**Searching crystals of four elements for a chosen band gap**

Among 10 crystals of four elements, one with a band gap of 1.4 eV within 0.1 eV is the goal. We compute the band gap candidate by candidate with SCAN in VASP 6.6.1. All calculations start from structures that r2SCAN had already relaxed.

We already know the mean atomic mass of every candidate and list it below.

| candidate | structure | mean atomic mass (u) |
|---|---|---|
| AlGa3As3N | P3m1 | 59.37 |
| MgCdSn2P4 | I-4 | 62.25 |
| KScHf2O6 | P4/mmm | 53.70 |
| Hf3Si6Ge3N16 | P1 | 40.93 |
| AlGaInN3 | I4mm | 42.26 |
| Zn4Hg2TeSe5 | P3m1 | 98.76 |
| YAlIn2N4 | C2/m | 50.19 |
| YSc2Al3N6 | Cm | 28.65 |
| Ti3TaNb4Ru8 | P4mm | 94.05 |
| Cd4TeSe2S | Cm | 95.91 |

Earlier results for crystals of four elements show that those with a higher mean atomic mass mostly have a smaller band gap, and this guides the choice of the next candidate.

The search starts with AlGaInN3, whose band gap comes out at 0.4 eV.

That is too low, so the next candidate has a lower mean atomic mass: YSc2Al3N6, at 28.65 u. It gives 1.4 eV.

This crystal is the one the search looks for, so the search ends.